This memo reports a search among 12 crystals of space group P4/mmm for one with a shear modulus of 38 GPa, to within 6 GPa. Candidates are calculated one after another with MACE-MPA-0 using MACE. From earlier calculations, the mean nearest-neighbour distance of each candidate is:

```json
[
  {"candidate": "Ta2NbVC4", "mean nearest-neighbour distance (Å)": 2.206},
  {"candidate": "Ti2NiMo", "mean nearest-neighbour distance (Å)": 2.681},
  {"candidate": "FeNi5PdRe", "mean nearest-neighbour distance (Å)": 2.557},
  {"candidate": "PrTiSO2", "mean nearest-neighbour distance (Å)": 2.231},
  {"candidate": "MnFeNi5Pd", "mean nearest-neighbour distance (Å)": 2.512},
  {"candidate": "Cs2TaNbO6", "mean nearest-neighbour distance (Å)": 2.250},
  {"candidate": "InNiCuAg", "mean nearest-neighbour distance (Å)": 2.702},
  {"candidate": "Al2Co6C", "mean nearest-neighbour distance (Å)": 2.140},
  {"candidate": "NbAl5Ni4", "mean nearest-neighbour distance (Å)": 2.528},
  {"candidate": "CoRu7", "mean nearest-neighbour distance (Å)": 2.660},
  {"candidate": "Al2TeS", "mean nearest-neighbour distance (Å)": 2.779},
  {"candidate": "Ti5Ni3", "mean nearest-neighbour distance (Å)": 2.616}
]
```

As earlier results for crystals of space group P4/mmm show, a larger mean nearest-neighbour distance usually means a lower shear modulus. Candidates are chosen with this in mind. First up is PrTiSO2, at 46 GPa. Too high. Moving to a larger mean nearest-neighbour distance, the next candidate is Cs2TaNbO6 (2.250 Å), which gives 106 GPa. The result for Cs2TaNbO6 moved away from the target, against the rule of thumb, so mean nearest-neighbour distance is not all that counts. The search continues. Next, MnFeNi5Pd, picked for its larger mean nearest-neighbour distance of 2.512 Å because the last value was too high. It returns 93 GPa. That is too high, so a crystal with a larger mean nearest-neighbour distance is next: InNiCuAg, with a mean nearest-neighbour distance of 2.702 Å. It gives 29 GPa. Drawing a straight line through the last two points places the target near a mean nearest-neighbour distance of 2.675 Å. Ti2NiMo (2.681 Å) is nearest among those left and gives 43 GPa. Target of 38 GPa met. This crystal is the one the search was after.